## A search for a given band gap among crystals that contain chlorine

Which of 9 crystals that contain chlorine has a band gap of 3.2 eV, within 0.2 eV? The band gap is calculated with HSE06 in the unnamed code, one candidate at a time.

Known in advance is the mean atomic mass of each candidate, as listed here:

\begin{tabular}{lr}
\hline
candidate & mean atomic mass (u) \\
\hline
KCl (zinc blende) & 37.27 \\
CaCl2 (rutile) & 36.99 \\
RbCl (rock salt) & 60.46 \\
LiCl (rock salt) & 21.20 \\
CsCl (zinc blende) & 84.18 \\
TlCl (Fm-3m) & 119.91 \\
ZrCl2 (R3m) & 54.04 \\
BaHCl (P4/nmm) & 57.93 \\
CsPbCl3 (cubic perovskite) & 89.29 \\
\hline
\end{tabular}

Earlier results for crystals that contain chlorine show that those with a higher mean atomic mass mostly have a smaller band gap, and this guides the choice.

Starting with KCl, the result is 6.0 eV.

Since the result is too high, we pick a crystal with a higher mean atomic mass, namely CsCl (84.18 u), and get 5.5 eV.

Too high. A higher mean atomic mass is needed, so TlCl (119.91 u) is next, giving 3.3 eV.

Here the search ends, since this is the crystal we wanted.